A search of crystals of space group R3m for a given minimum direct gap

Exercise: which of 10 crystals of space group R3m has a minimum direct gap of 2.71 eV, within 0.10 eV? The minimum direct gap is calculated one candidate at a time with r2SCAN+rVV10 in VASP. Structural relaxation was carried out separately, with r2SCAN, prior to these calculations. Known values of the mean atomic mass for the candidates are as follows.

<table>
<tr><th>candidate</th><th>mean atomic mass (u)</th></tr>
<tr><td>MgCdSe2</td><td>73.66</td></tr>
<tr><td>GaB4N5</td><td>18.30</td></tr>
<tr><td>CdPbTeSe</td><td>131.55</td></tr>
<tr><td>Cs3RbLi2In2Br12</td><td>84.33</td></tr>
<tr><td>MgZn4S5</td><td>44.61</td></tr>
<tr><td>MgHgSe2</td><td>95.71</td></tr>
<tr><td>Cs3RbLi2In2I12</td><td>112.53</td></tr>
<tr><td>Cs3RbLi2In2F12</td><td>47.78</td></tr>
<tr><td>Cs3RbLi2In2Cl12</td><td>57.66</td></tr>
<tr><td>Sc3AlInN5</td><td>34.67</td></tr>
</table>

Earlier results for crystals of space group R3m show that those with a higher mean atomic mass mostly have a smaller minimum direct gap. This guides the choice of the next candidate.

For Cs3RbLi2In2Cl12, the first candidate, the calculation gives 3.97 eV. The result exceeds the target. We therefore choose Cs3RbLi2In2Br12, whose mean atomic mass is higher (84.33 u), and obtain 2.73 eV. Since this agrees with the target 2.71 eV, the crystal sought has been found.